We want a crystal with a band gap of 2.6 eV, to within 0.1 eV, from a list of 13 crystals that contain cadmium. The calculations, with r2SCAN in VASP, go one candidate at a time. The crystal structures used here had been relaxed beforehand with a different method, PBEsol. To guide the choice, the table below gives the mean atomic mass of each candidate, which is known in advance.

```
candidate                  mean atomic mass (u)
CdSn2Pb3Te6 (Cmmm)                          145
Zn3CdS4 (P3m1)                               55
Cd2Sb2O7 (Fd-3m)                             53
Zn2CdHgP2Br2 (Pmm2)                          83
ZnCd3S4 (Cmmm)                               66
CaAlCd (P-62m)                               60
BeCd4Te3Se2 (Imm2)                          100
CdPt7 (Fm-3m)                               185
Cd6TeSeS4 (P3m1)                             84
RbCdF3 (cubic perovskite)                    51
EuInCdSb2 (P3m1)                            125
Cd3SnS4 (Cmmm)                               73
Zn3Cd2SeS4 (R3m)                             63
```

Among crystals that contain cadmium, a higher mean atomic mass has mostly gone together with a smaller band gap in earlier results, and the search makes use of this.

1. The first candidate is Cd3SnS4, whose band gap comes out at 0.0 eV.
2. The result is below the target. Turning to a crystal with a lower mean atomic mass, we pick RbCdF3 (51 u) and get 3.9 eV.
3. Following a straight line through the latest pair of results gives a mean atomic mass of about 58 u. At 60 u, CaAlCd is the closest candidate left, and it gives 0.0 eV.
4. Since the value falls short, the search moves to Cd2Sb2O7, whose mean atomic mass of 53 u is lower. It gives 1.0 eV.

No crystal turns up at the end of this search. What the calculations have shown, combined with the rule used to pick candidates, is that the right mean atomic mass should fall between 51 u and 53 u. None of the candidates still untested has a value in that interval. Among the four runs carried out, RbCdF3 came nearest, at 3.9 eV.